Candidates are taken from 15 crystals that contain cadmium and calculated one by one with SevenNet at the SevenNet-0 level, until one has a formation energy within 0.0700 eV/atom of −0.3475 eV/atom.

For each candidate, the mean nearest-neighbour distance from earlier calculations is listed below.

| candidate | mean nearest-neighbour distance (Å) |
|---|---|
| MgZn4CdO6 (R3) | 2.01 |
| MgCdO2 (P-4m2) | 2.07 |
| HfCdO3 (C2/m) | 2.08 |
| MgZn3Cd2O6 (C222) | 2.04 |
| CdSn2Te2Se (P3m1) | 3.04 |
| Mn6Cd2CN (P4/mmm) | 2.17 |
| MgZnCd2O4 (R3m) | 2.05 |
| Cd2SnSe3 (P-3m1) | 2.90 |
| CdO (rock salt) | 2.39 |
| CdHg3S4 (P3m1) | 2.59 |
| Cd3Cu3P4 (P-43m) | 2.47 |
| CdPb5Se6 (C2/m) | 2.98 |
| Cd2TeS (P3m1) | 2.65 |
| In2Cd3GeO8 (Cm) | 2.07 |
| ZnIn4CdO8 (F-43m) | 2.16 |

Among crystals that contain cadmium, a larger mean nearest-neighbour distance has mostly gone with a higher formation energy in earlier results, and the search uses this.

The search starts with ZnIn4CdO8, which gives −1.5099 eV/atom. Below target. A candidate with a larger mean nearest-neighbour distance is taken: Cd2TeS, mean nearest-neighbour distance = 2.65 Å, giving −0.5257 eV/atom. The result falls short of the target. The next choice, Cd2SnSe3, has a larger mean nearest-neighbour distance of 2.90 Å and gives −0.4752 eV/atom. This is too low, so a crystal with a larger mean nearest-neighbour distance is next: CdPb5Se6, with 2.98 Å. It gives −0.5582 eV/atom. With CdPb5Se6, the search moved away from the target, showing that mean nearest-neighbour distance is not all that counts. Since the value is below the target, CdSn2Te2Se is chosen for its larger mean nearest-neighbour distance (3.04 Å). Result: −0.3691 eV/atom. This crystal fits the search, which ends after five runs.